The work function is to be 4.504 eV, within 0.020 eV, for one of 8 films that contain indium. Candidates are calculated singly with PBEsol, using GPAW 26.7.0.

The candidates and their mean nearest-neighbour distances, as found in earlier calculations, are given in the table.

| candidate | crystal structure | film | mean nearest-neighbour distance (Å) |
|---|---|---|---|
| In2Sn(010) | C2/m | 6.7 Å | 3.15 |
| InSb(100) | – | 8 Å, Sb at the surface | 3.00 |
| InC(0001) | P6_3/mmc | 7.5 Å | 2.21 |
| InBi(001) | P4/nmm | 4.9 Å | 3.06 |
| In2Bi(11-20) | P-6m2 | 13.6 Å | 3.15 |
| InAgAu(110) | half-Heusler | 11.3 Å | 2.74 |
| In3Pd2(11-20) | P-3m1 | 6.8 Å | 2.72 |
| InTe(001) | rock salt | 15.4 Å | 3.04 |

Earlier results suggest that, for films that contain indium, a larger mean nearest-neighbour distance usually comes with a smaller work function, so we choose accordingly.

Starting with In3Pd2(11-20), the calculated work function is 4.432 eV. Since the value falls short of the target, we choose a smaller mean nearest-neighbour distance: InC(0001) (2.21 Å), which gives 4.515 eV. The result agrees with the target of 4.504 eV within the tolerance, so this is the crystal sought.